I want to find the biaxial strain in the (001) plane at which Fe6CoNi (Amm2) has a volume per atom of 11.52 Å³, within 0.01 Å³. For this, I run EAM calculations in LAMMPS 22 Jul 2025. The set of settings I can compute is fixed to -0.5, 0, +0.5 and +1 %, and no other setting can be checked.

My first calculation is at 0 %, with a result of 11.59 Å³. The last run left the value too high. Given that stretching a crystal usually gives it more volume, the next setting should be −0.5 %. With it I get 11.51 Å³. The target of 11.52 Å³ is reached at −0.5 %, with 11.51 Å³. This concludes the search after two runs.